## A target formation energy among crystals that contain hafnium

The target is a formation energy of −3.105 eV/atom, within 0.050 eV/atom, and the candidates are 9 crystals that contain hafnium. Calculations with PBE in VASP 6.6.1 are run for one of them at a time. Earlier calculations give the volume per atom of each candidate, as listed below.

```json
[
  {"candidate": "Zr2HfVO8 (Pmm2)", "volume per atom (Å³)": 11.0},
  {"candidate": "Hf2NbN3 (Immm)", "volume per atom (Å³)": 11.4},
  {"candidate": "HfPt5 (F-43m)", "volume per atom (Å³)": 16.9},
  {"candidate": "HfCoNiSi2 (I-4m2)", "volume per atom (Å³)": 13.5},
  {"candidate": "Zr3HfCu2 (P2/m)", "volume per atom (Å³)": 19.3},
  {"candidate": "Hf6Fe16Si7 (Fm-3m)", "volume per atom (Å³)": 12.7},
  {"candidate": "BaHfInSi2 (Cmmm)", "volume per atom (Å³)": 24.5},
  {"candidate": "HfVP2 (Imm2)", "volume per atom (Å³)": 15.8},
  {"candidate": "Hf2Mn4Si3Ge (Pma2)", "volume per atom (Å³)": 13.8}
]
```

In earlier results for crystals that contain hafnium, the volume per atom and the formation energy mostly rise together: a larger volume per atom tends to come with a higher formation energy. This informs which candidate we take.

Our first choice is Zr3HfCu2. The result is −0.147 eV/atom. We are above the target, so we move to a smaller volume per atom and take Zr2HfVO8 (11.0 Å³). The result is −3.073 eV/atom. That matches the target of −3.105 eV/atom, so this crystal is the one sought.